**Screening crystals of two elements for a set transverse speed of sound**

Candidate by candidate, MEAM calculations in LAMMPS 22 Jul 2025 test 12 crystals of two elements for a transverse speed of sound within 0.100 km/s of 5.487 km/s.

We already know the mean atomic mass for all candidates. Here are the values.

```json
[
  {"candidate": "CoNi3", "structure": "R-3m", "mean atomic mass (u)": 59},
  {"candidate": "Ti5Co11", "structure": "P4mm", "mean atomic mass (u)": 55},
  {"candidate": "Si7C", "structure": "P-43m", "mean atomic mass (u)": 26},
  {"candidate": "Cu5Pt", "structure": "Cmmm", "mean atomic mass (u)": 85},
  {"candidate": "FePd", "structure": "R-3m", "mean atomic mass (u)": 81},
  {"candidate": "Co3Ni2", "structure": "C2/m", "mean atomic mass (u)": 59},
  {"candidate": "Si5C3", "structure": "P-43m", "mean atomic mass (u)": 22},
  {"candidate": "ZrAg", "structure": "P4/nmm", "mean atomic mass (u)": 100},
  {"candidate": "Fe5Co2", "structure": "C2/m", "mean atomic mass (u)": 57},
  {"candidate": "Co2Cu", "structure": "I4/mmm", "mean atomic mass (u)": 60},
  {"candidate": "Co7Pt", "structure": "Fm-3m", "mean atomic mass (u)": 76},
  {"candidate": "ZrAg", "structure": "R-3m", "mean atomic mass (u)": 100}
]
```

Earlier results for crystals of two elements show that those with a higher mean atomic mass mostly have a lower transverse speed of sound. This trend guides the choice of candidates.

For ZrAg (R-3m), the first candidate, the calculation returns 2.041 km/s. That is too low, so we pick a crystal with a lower mean atomic mass: Si5C3, with 22 u. It gives 5.468 km/s. This is the crystal the search is after, found after two runs.